To determine the biaxial strain in the (0001) plane at which Si (P6_3/mmc) attains a maximum zone-centre phonon frequency without LO shift of 514.39 cm⁻¹, within 0.90 cm⁻¹, a series of PBEsol calculations was carried out in SIESTA. Only the settings -2.25, -1.5, -0.75 and 0 % can be examined, as the runs are restricted to these values.

At 0 %, the initial run yields 512.01 cm⁻¹. With the first run placed at one end of the range of settings and its result too low, the remaining candidates all lay on one side, and the following run, at -1.5 %, gave 523.04 cm⁻¹. Between -1.5 % and 0 % the value passes through the target, so -0.75 % is chosen next. It gives 516.38 cm⁻¹. No available setting meets the target of 514.39 cm⁻¹ within the tolerance. It falls between the results of the adjacent settings -0.75 % and 0 %, of which -0.75 % comes closest with 516.38 cm⁻¹. Linear interpolation between them places the target at roughly -0.41 %.